The question is this. At which share of Se replaced by Te does the formation energy of Ge4Se3S (Pm) reach -0.1909 eV/atom, within 0.0070 eV/atom? Calculations with rVV10 in the unnamed plane-wave code will answer it. Calculations are available only at the following settings: 0, 33.3, 66.7 and 100 %.

The first run, at 100 %, gives -0.1658 eV/atom. The value from the first run is too high. That run used the outermost setting, so nothing lies further in that direction. We therefore turn to 33.3 %, and obtain -0.2412 eV/atom. A linear estimate from the last two results points to about 78 %. We take the closest setting, 66.7 %, and obtain -0.1864 eV/atom. This lies within the tolerance of the target, so the search ends.

The table below lists all runs described above, in the order in which they were made.

<table>
<tr><th>share replaced (%)</th><th>formation energy (eV/atom)</th></tr>
<tr><td>100</td><td>-0.1658</td></tr>
<tr><td>33.3</td><td>-0.2412</td></tr>
<tr><td>66.7</td><td>-0.1864</td></tr>
</table>